Finding which of the sheets that contain bismuth reach a wanted ionisation energy

Here 10 sheets that contain bismuth are screened for an ionisation energy of 5.28 eV, within 0.09 eV. The ionisation energy of each candidate is computed separately with r2SCAN+D3(BJ) in GPAW 26.7.0.

Earlier calculations give the band gap of every candidate. These values are collected in the table below.

| candidate | form | band gap (eV) |
|---|---|---|
| Bi2Sb2Te5Se | 2 layers | 0.630 |
| BiBr3 | 2 layers | 3.226 |
| BiClO | single layer | 3.182 |
| BiI3 | single layer | 2.918 |
| Bi2TeSe2 | turned 180°, Se over Te | 1.140 |
| BiSb3Te6 | 2 layers | 0.675 |
| Bi2S3 | 2 layers | 1.107 |
| BiSbI6 | 3 layers | 2.306 |
| SrBiS2F | 2 layers | 0.876 |
| Bi2Sb4Te3Se6 | 2 layers | 0.810 |

Earlier results for sheets that contain bismuth point to a relation between band gap and ionisation energy. A larger band gap mostly comes with a higher ionisation energy. The search is guided by this relation.

The first candidate, Bi2S3, gives 6.35 eV. The result is above the target. The next candidate, Bi2Sb2Te5Se, has a smaller band gap of 0.630 eV and gives 5.11 eV. Line through the last two results: band gap ≈ 0.695 eV. Nearest candidate left is BiSb3Te6 at 0.675 eV. It gives 4.94 eV. The result for BiSb3Te6 moved away from the target, against the rule of thumb. The band gap is therefore not all that counts. Since the result is too low, SrBiS2F is chosen next for its larger band gap of 0.876 eV. It yields 5.25 eV. This crystal is therefore the one that was sought.